The density of states near the Fermi level of crystals that contain indium and the search for a target value

The aim is to find which of 14 crystals that contain indium has a density of states near the Fermi level of 0.09 states/eV per atom, within 0.02 states/eV per atom. The density of states near the Fermi level is calculated for one candidate at a time with r2SCAN in VASP 6.6.1. Values of mean nearest-neighbour distance from earlier calculations are collected for all candidates in the following table.

| candidate | structure | mean nearest-neighbour distance (Å) |
|---|---|---|
| In2GeTe2S2 | Imm2 | 2.5927 |
| Na3Zr3In2C2 | P-4m2 | 2.4747 |
| GaIn2As2P5 | R3m | 2.4119 |
| ZrInFeCo | F-43m | 2.6922 |
| Al3InAs4 | P2/m | 2.6260 |
| InAu4Sn | R3 | 2.8243 |
| AlIn3Sb3N | P3m1 | 2.5376 |
| MgIn2O4 | I4/mmm | 1.9557 |
| LuInCu2 | Heusler | 2.8153 |
| Li2InNi | F-43m | 2.6654 |
| InMo | P4/nmm | 2.7927 |
| InPd | WC type | 2.7858 |
| InBSb2 | P-4m2 | 2.4863 |
| YInPd | half-Heusler | 2.8790 |

The choice was guided by earlier results for crystals that contain indium, among which those with a larger mean nearest-neighbour distance mostly also have a higher density of states near the Fermi level.

The first candidate is MgIn2O4, and its density of states near the Fermi level comes out as 0.06 states/eV per atom. Because this is too low, we move to a larger mean nearest-neighbour distance and calculate GaIn2As2P5, whose mean nearest-neighbour distance is 2.4119 Å. This gives 0.09 states/eV per atom. The search stopped here, since this crystal gives the required value within the tolerance.